### Screening crystals of space group Cm for a chosen value of bulk modulus

Using PET-OMat-S in UPET 0.3.1, we calculate the bulk modulus of 8 crystals of space group Cm one at a time until one reaches 108.52 GPa, within 4.00 GPa. From earlier calculations, the volume per atom of each candidate is already known, and the values are listed below.

| candidate | volume per atom (Å³) |
|---|---|
| YSc2InN4 | 12.72 |
| YScAlN3 | 11.83 |
| Al5Ga3As5N3 | 19.00 |
| ZnCd2Hg3Te3S3 | 30.38 |
| SiGeSn2N4 | 13.65 |
| Si3Ge4Sn2C | 21.66 |
| Si8Ge2SnC | 20.00 |
| Si4PbC5 | 11.79 |

Earlier results for crystals of space group Cm show that those with a larger volume per atom mostly have a lower bulk modulus, and we use this to guide the choice of the next candidate.

Beginning with Al5Ga3As5N3, we find a bulk modulus of 75.53 GPa.

Since the result is below the target, we turn to a crystal with a smaller volume per atom, namely SiGeSn2N4 (13.65 Å³). It gives 110.73 GPa.

We have therefore found the crystal in question and can stop here.